### LiGaO2 (P4/mmm): dependence of the shear modulus on share of Ga replaced by Al

Target: a shear modulus of 123.35 GPa (tolerance 2.00 GPa) for LiGaO2 (P4/mmm), adjusted through the share of Ga replaced by Al. Method: MACE-MPA-0, MACE 0.3.16. Calculations are available only at 0, 33.3, 66.7 and 100 %.

At 0 %, the first calculation yields 116.18 GPa.

An end setting was used first and its value is too low. Only one side is left to search, and 66.7 % comes next, with 137.93 GPa.

Drawing a straight line through the last two points places the target at about 22 %. The run at 33.3 %, the nearest available setting, gives 124.47 GPa.

This meets the target within the tolerance, so the search terminates.